### Which number of layers gives MoS2 (R3m) the band gap I want

This page records a search for the number of layers that brings the band gap of MoS2 (R3m) to 1.90 eV (tolerance 0.01 eV), using non-SCC DFTB+LJ in DFTB+. All structures come from an earlier relaxation with PBE+D3(BJ). Runs are possible at 1, 2, 3 and 4 layers and at no other settings.

I began with 1 layer and got 2.14 eV.

The next run uses 3 layers and gives 1.89 eV. I chose it because the first run, made at the extreme setting, gave a result that was too high, so only settings on one side were left. The target of 1.90 eV is met within the tolerance, and the search stops.